### A search among sheets that contain sulfur for a given band gap

Among 15 sheets that contain sulfur, a crystal is sought whose band gap lies within 0.100 eV of 2.061 eV. The band gap is obtained candidate by candidate from r2SCAN+D3(BJ) calculations in GPAW. Earlier calculations provide the mean nearest-neighbour distance for every candidate, as set out in the following table.

| candidate | form | mean nearest-neighbour distance (Å) |
|---|---|---|
| TaS2 | parallel, S over a deeper S | 2.466 |
| ZnPS3 | 2 layers | 2.134 |
| SiS2 | 2 layers | 2.151 |
| SnSeS | parallel, Se over Sn | 2.624 |
| Hf2SeS3 | single layer | 2.561 |
| Ga2SeS | 4 layers | 2.398 |
| MoS2 | single layer | 2.402 |
| GaS | parallel, S over Ga | 2.336 |
| PdPtTeS | 2 layers | 2.464 |
| As2S3 | single layer | 2.267 |
| SnTeS | 2 layers | 2.724 |
| NbS2 | 2 layers | 2.471 |
| In2SeS | turned 180°, S over In | 2.582 |
| WS2 | single layer | 2.406 |
| ReWMoS6 | 2 layers | 2.380 |

The choice among the candidates draws on earlier results for sheets that contain sulfur, in which those with a larger mean nearest-neighbour distance mostly have a smaller band gap.

The search started from NbS2, for which the calculated band gap is 0.000 eV.

Because the result is too low, a candidate with a smaller mean nearest-neighbour distance followed, namely ZnPS3 with 2.134 Å. The calculated value is 2.625 eV.

The last two results, taken on a straight line, point to a mean nearest-neighbour distance of approximately 2.206 Å. This is best matched among the remaining crystals by SiS2, with 2.151 Å. The result was 2.009 eV.

This identifies the crystal sought, and no further candidates need to be examined.